The task is to find which of 13 crystals of space group Pm-3m has a density of 7.28 g/cm³, within 0.50 g/cm³. We calculate the density one candidate at a time with revPBE in VASP 6.6.1.

The mean atomic mass is known beforehand for each candidate:

\begin{tabular}{lr}
\hline
candidate & mean atomic mass (u) \\
\hline
Se & 78.97 \\
Re & 186.21 \\
Y & 88.91 \\
Si & 28.09 \\
Mg & 24.30 \\
Sr3SnO & 79.51 \\
Ru & 101.07 \\
Mo & 95.95 \\
Bi & 208.98 \\
Ta & 180.95 \\
Ti & 47.87 \\
Ni & 58.69 \\
Ag & 107.87 \\
\hline
\end{tabular}

Within crystals of space group Pm-3m, a higher mean atomic mass mostly means a higher density, as earlier results show. This trend steers the selection.

Starting with Ru, we obtain 10.46 g/cm³.

Too high. The next choice is Ni, with a lower mean atomic mass of 58.69 u, and it returns 7.56 g/cm³.

This crystal fits the target of 7.28 g/cm³, and the search stops here.